The task is to find, among 13 crystals of space group Amm2, one with a density of 7.210 g/cm³, give or take 0.400 g/cm³. Each candidate is calculated in turn with PBEsol in GPAW. The following table lists the known mean atomic mass of each candidate:

```
candidate,mean atomic mass (u)
KYHf2O6,58
ScNbPb2O6,65
Cu4Hg2GeSnSe8,92
Pd5RuGe3,95
Hf2NbGeO8,54
Ge3Sn4C,88
Sr2TiSnO6,44
TiTaSi4,57
CuRuBC,47
Zn3CdO4,47
YTaPt2,165
CoPt5Si2Ge,129
KNbO3,36
```

The choice of candidates draws on a trend seen in crystals of space group Amm2. There, a higher mean atomic mass mostly goes with a higher density. The first candidate is CoPt5Si2Ge. Its density comes out at 15.136 g/cm³. The result is too high. The next pick is KNbO3, with a lower mean atomic mass of 36 u. It returns 4.665 g/cm³. A linear estimate from the last two results points to a mean atomic mass near 59 u. The closest remaining candidate is KYHf2O6, with 58 u. Its result is 7.012 g/cm³. This crystal matches 7.210 g/cm³ closely enough. The search is over.